Among 14 films that contain silicon, one with a work function of 4.669 eV (tolerance 0.060 eV) is wanted. Candidates are calculated singly with r2SCAN in the unnamed code.

Known values of mean nearest-neighbour distance from earlier calculations are collected here for all candidates.

| candidate | crystal structure | film | mean nearest-neighbour distance (Å) |
|---|---|---|---|
| YNi2Si2(100) | I4/mmm | 7.9 Å | 2.3706 |
| ThCoSi3(100) | I4mm | 12.4 Å | 2.4022 |
| Ta2Ni5Pd5Si5Ge3(100) | – | 8 Å, Ta at the surface | 2.3646 |
| LaSi(010) | Pnma | 7.9 Å | 2.7572 |
| Ti2TaNbSi4(010) | – | 10 Å, Nb at the surface | 2.4612 |
| Pt2SiGe(100) | Pmma | 9.9 Å | 2.4443 |
| Ru2SiGe(100) | P2_1 | 9.6 Å | 2.4311 |
| CoIrSi2(001) | P2_1 | 9.2 Å | 2.3346 |
| NbWSi2C4(11-20) | P3m1 | 6.3 Å | 1.8858 |
| ZrHfTi2Si4(100) | – | 10 Å, Hf at the surface | 2.5511 |
| TiPtSi2(010) | Pmc2_1 | 18.7 Å | 2.4015 |
| W2SiC(11-20) | P-6m2 | 7.4 Å | 2.1999 |
| NiPtSi2(010) | Pmn2_1 | 5.4 Å | 2.3110 |
| CoSi2(111) | fluorite | 18.4 Å | 2.2910 |

Previous results for films that contain silicon show mean nearest-neighbour distance and work function moving in opposite directions in most cases, with a larger mean nearest-neighbour distance usually paired with a smaller work function. This guides the selection.

For CoSi2(111), the first candidate, the calculated work function is 5.239 eV. Since the value is too high, we choose Ti2TaNbSi4(010), whose mean nearest-neighbour distance is larger at 2.4612 Å. The result is 4.057 eV. From a linear estimate, the target lies at a mean nearest-neighbour distance of about 2.3731 Å. Among the candidates left, YNi2Si2(100) is closest with 2.3706 Å, giving 4.205 eV. That is too low, so a crystal with a smaller mean nearest-neighbour distance comes next: NiPtSi2(010), with a mean nearest-neighbour distance of 2.3110 Å. It gives 5.093 eV. The last two results, on a straight line, reach the target at a mean nearest-neighbour distance of about 2.3395 Å. We take CoIrSi2(001) (2.3346 Å), the nearest remaining, and get 4.652 eV. This is the crystal the search was looking for.